The question here is at which pressure the mean nearest-neighbour distance of InBN2 (P-4m2) reaches 1.7733 Å, within 0.0006 Å. We answer it with PBEsol calculations in ABINIT 10.8.3. The list of possible settings is short: 0, 1.5, 3 and 4.5 GPa. Nothing outside that list can be run.

The first run is at 0 GPa, and it gives 1.7771 Å.

The result is too high. It helps to recall that pressure usually brings the atoms closer together. Following that, we try 3 GPa, which gives 1.7690 Å.

If we draw a straight line through the last two points, it hits the target near 1.4 GPa. So we run at 1.5 GPa, the closest available setting, and get 1.7730 Å.

That is within the tolerance, and the search stops after three runs.